This page tracks a search: what strain along [010] under uniaxial stress brings the density of ZrWMo2N4 (P2/m) to 10.48 g/cm³, to within 0.01 g/cm³? The calculations use PBEsol in Quantum ESPRESSO 7.5. We pick the answer from -1.5, 0, +1.5 and +3 %, because those are the only settings we can run.

The first run, at 0 %, gives 10.51 g/cm³. So far the result is too high. We know that stretching a crystal usually lowers its density, so the next run uses +1.5 % and gives 10.44 g/cm³. Our runs at 0 % and +1.5 % enclose 10.48 g/cm³, but both miss it by more than the tolerance, and no setting lies between them. We therefore report 0 % as the closest, with 10.51 g/cm³. A linear estimate places 10.48 g/cm³ at about +0.6 %.